We wanted to find the share of Cd replaced by Hg at which ZnCd3Se2S2 (Pmm2) had a lattice parameter c of 5.877 Å, give or take 0.003 Å. For that we ran PBEsol in VASP. Only the settings 0, 33.3, 66.7, 83.3 and 100 % are admissible for the calculations.

We opened with a run at 0 %. It returned 5.858 Å. That first run, at the outermost setting, gave a value that was too low. Nothing lay past it, so we went the other way to 33.3 %, and the result was 5.877 Å. That was within the tolerance, so we stopped there.